The goal is the share of Si replaced by As at which SiGe (Iba2) has a lattice parameter b of 6.96 Å, to within 0.01 Å. Each run uses SevenNet-0 in SevenNet 0.13.0. The available settings are 0, 6.25, 12.5 and 25 %. No others can be computed.

The first setting tried is 12.5 %. It yields 6.92 Å. This is too low. With a single run the direction is unknown, so we test 6.25 % and get 6.91 Å. The last step went the wrong way. So we try 25 %, on the other side, and get 6.96 Å. This meets the target, 6.96 Å, within the tolerance. The search took three runs.

Below is every run so far, listed in order of execution.

| share replaced (%) | b (Å) |
|---|---|
| 12.5 | 6.92 |
| 6.25 | 6.91 |
| 25 | 6.96 |